## How the biaxial strain in its plane must be set to reach the wanted mean nearest-neighbour distance in C (single layer)

The mean nearest-neighbour distance of C (single layer) is to be brought to 1.4027 Å, within 0.0040 Å, by choosing the biaxial strain in its plane. Each run is a PBE calculation in CP2K. The runs are restricted to -3, -1.5, 0, +1.5 and +3 %, and no other settings are available.

Starting at +3 %, the calculation gives 1.4686 Å. At present the value is too high. It is known that stretching a crystal usually moves its atoms apart, so the search moves to +1.5 %. This gives 1.4472 Å. A linear estimate from the last two runs puts the target near −1.6 %. We take the closest setting, −1.5 %, and obtain 1.4044 Å. This is within the tolerance of the target, so the search ends here.